The task here is to find, among 12 crystals of space group Cm, a crystal whose formation energy is −0.3287 eV/atom within 0.0300 eV/atom. Each candidate is calculated in turn with PBEsol in Quantum ESPRESSO. We begin from the volume per atom of the candidates, taken from earlier calculations and given in the table that follows.

```
candidate     volume per atom (Å³)
Mg2ZnCd5O8                  14.434
AlBAs2                      18.110
ScAlGa2In2N6                12.952
Cd4HgTe5                    34.443
Sc2GaInN4                   11.100
AlB3SbN3                    12.319
Al5GaSb2P4                  22.914
TiWCN                        9.878
Zn4TeS3                     21.222
Al2Ga3InP6                  21.010
YAl2InN4                    13.417
ZnHg3Te4                    32.960
```

The search is guided by a trend seen in earlier results for crystals of space group Cm, namely that those with a larger volume per atom mostly also have a higher formation energy.

For AlB3SbN3, the first candidate, the calculation yields −0.4261 eV/atom.

Since the value is too low, we choose Mg2ZnCd5O8, which has a larger volume per atom of 14.434 Å³. The calculation yields −1.4710 eV/atom.

With Mg2ZnCd5O8 the value moves away from the target, which shows that the volume per atom is not the only factor. We carry on with the search. We are below the target, so a crystal with a larger volume per atom comes next. For Cd4HgTe5, with 34.443 Å³, the value is −0.3177 eV/atom.

This is close enough to the target of −0.3287 eV/atom, so this is the crystal we set out to find.